# Finding the strain along [001] under uniaxial stress at which NbSi2BiO8 (I-4m2) has a given volume per atom

Exercise: at which strain along [001] under uniaxial stress does the volume per atom of NbSi2BiO8 (I-4m2) reach 11.943 Å³, within 0.005 Å³? We answer this with calculations using PBE in Quantum ESPRESSO 7.5. Only the following settings can be computed: 0, +0.75, +1.5 and +2.25 %.

The first run is at 0 %. It gives 11.846 Å³. The value so far is too low. We know that stretching a crystal usually gives it more volume. So the next setting is +1.5 %, on the side this points to. It gives 11.910 Å³. A linear estimate from the last two runs gives about +2.27 %. The nearest available setting is +2.25 %. There we get 11.942 Å³. This is within the tolerance, so the search ends.